**Screening crystals that contain silver for a given bulk modulus**

We searched 10 crystals that contain silver for one with a bulk modulus of 44 GPa, to within 3 GPa. Candidates were calculated one after the other with PET-MAD-S 1.6 in UPET 0.3.1.

Below, the candidates are listed together with their volume per atom from earlier calculations.

```json
[
  {"candidate": "Mg2Ag4GeSnSe8", "structure": "C2", "volume per atom (Å³)": 26.59},
  {"candidate": "LiMgAgSn", "structure": "F-43m", "volume per atom (Å³)": 18.60},
  {"candidate": "LuAgAs4O12", "structure": "P-1", "volume per atom (Å³)": 13.90},
  {"candidate": "CuAg2Sn", "structure": "P3m1", "volume per atom (Å³)": 18.05},
  {"candidate": "Cu3Ag", "structure": "Cu3Au type", "volume per atom (Å³)": 12.98},
  {"candidate": "Cu2AgAu", "structure": "I4/mmm", "volume per atom (Å³)": 14.50},
  {"candidate": "AgAuPt2", "structure": "P2/m", "volume per atom (Å³)": 16.19},
  {"candidate": "Cs2AgAsBr6", "structure": "P4/mmm", "volume per atom (Å³)": 33.06},
  {"candidate": "Cu2AgPSe4", "structure": "I-42m", "volume per atom (Å³)": 21.80},
  {"candidate": "CuAgHgGeS4", "structure": "I-4", "volume per atom (Å³)": 21.46}
]
```

Among crystals that contain silver, a larger volume per atom mostly goes with a lower bulk modulus, according to earlier results. This guides which candidate to try next.

1. For the first candidate, AgAuPt2, the calculation yields a bulk modulus of 172 GPa.
2. Too high a value calls for a larger volume per atom. The next candidate is Mg2Ag4GeSnSe8, at 26.59 Å³, and it gives 46 GPa.

That matches the target of 44 GPa, so this is the crystal sought, found after two runs.